Among 12 crystals that contain germanium, we look for a minimum direct gap of 1.134 eV, within 0.100 eV, by computing one candidate at a time with PBEsol in GPAW.

Earlier calculations give the following values of volume per atom for the candidates.

| candidate | volume per atom (Å³) |
|---|---|
| HfTiGe2O6 (Fm-3m) | 12.370 |
| Cs3AuGe4 (Pmmn) | 35.308 |
| GeAsO3 (Fm-3m) | 11.531 |
| Rb2Ge2I3Br3 (Cm) | 36.989 |
| Si7Ge8Sn (Pm) | 22.227 |
| GeO2 (Fd-3m) | 21.459 |
| Si3Ge4Sn (P-4m2) | 23.032 |
| ZrGeO4 (I-4m2) | 12.408 |
| Zr2GeSnO8 (Cmm2) | 11.708 |
| Si4Ge5Sn (I-4) | 22.623 |
| TiGeO4 (Pnc2) | 9.752 |
| ZrSiGePbO8 (P2) | 10.660 |

The choice of candidates follows a trend seen in earlier results for crystals that contain germanium. In these, a larger volume per atom usually comes with a smaller minimum direct gap. Rb2Ge2I3Br3 comes first, with a calculated minimum direct gap of 0.437 eV. A smaller volume per atom should raise the result, so we calculate Si3Ge4Sn, with 23.032 Å³, and find 0.243 eV. The rule of thumb fails for Si3Ge4Sn, whose result lies further from the target. The volume per atom alone thus does not determine the result, and we continue. To bring the value up, we move to ZrGeO4, which has a smaller volume per atom (12.408 Å³). Its result is 3.350 eV. A straight line through the last two results puts the target at a volume per atom of about 19.985 Å³. Of the remaining candidates, GeO2 comes closest (21.459 Å³) and gives 2.417 eV. To bring the value down, we move to Si4Ge5Sn, which has a larger volume per atom (22.623 Å³). Its result is 1.097 eV. With this result inside the tolerance, the search identifies this crystal and concludes after five runs.